At which pressure does the volume per atom of SrSnO3 (cubic perovskite) come to 12.82 Å³, within 0.03 Å³? Calculations with LDA, run in VASP 6.6.1, are used to answer this. Runs are restricted to the settings 0, 2.5, 5 and 10 GPa.

At 0 GPa, the first result is 13.15 Å³.

The value so far is too high. Since pressure lowers the volume per atom, 5 GPa was run next. It gave 12.80 Å³.

The target of 12.82 Å³ is met within the tolerance. The search is complete after two runs.

Exactly 12.82 Å³ would be expected at about 4.71 GPa, interpolating between runs.